This entry searches 11 crystals that contain silicon for one with a transverse speed of sound of 2.97 km/s, within 0.10 km/s. Each candidate is calculated in turn with PET-OMat-S in UPET. To guide the choice, the mean atomic mass is known for all candidates:

```
candidate    structure  mean atomic mass (u)
ZrWSiN             R3m                  79.3
Ni4PdPt3Si8         Pm                  71.9
Ni2Pd2SiGe3         Pm                  72.0
CoPt3Si2Ge2         Pm                 105.7
Mn4GaCo2Si       P-4m2                  54.4
Ti2Si3C5          P3m1                  24.0
HfSi5N8           R-3m                  30.8
NbVW2Si4Ge4       Pmma                  76.2
TaW2Si6           C2/m                  79.7
SiGe5C4             Cm                  43.9
Zn4Ni5Si        P4/mmm                  58.3
```

Among crystals that contain silicon, a higher mean atomic mass has mostly gone with a lower transverse speed of sound in earlier results. That is a useful guide for picking the next candidate.

A first calculation for ZrWSiN yields a transverse speed of sound of 1.42 km/s. That is too low, so the next candidate has a lower mean atomic mass: Mn4GaCo2Si, with 54.4 u. It gives 3.64 km/s. Drawing a straight line through the two latest results, the target should lie near a mean atomic mass of 61.9 u. The closest remaining candidate is Zn4Ni5Si (58.3 u), which yields 2.63 km/s. Here the search comes to an end. Going by the rule that guided it and the results in hand, the crystal being sought would have a mean atomic mass between 54.4 u and 58.3 u. None of the candidates still untried falls there. For reference, the closest result was 2.63 km/s, obtained for Zn4Ni5Si.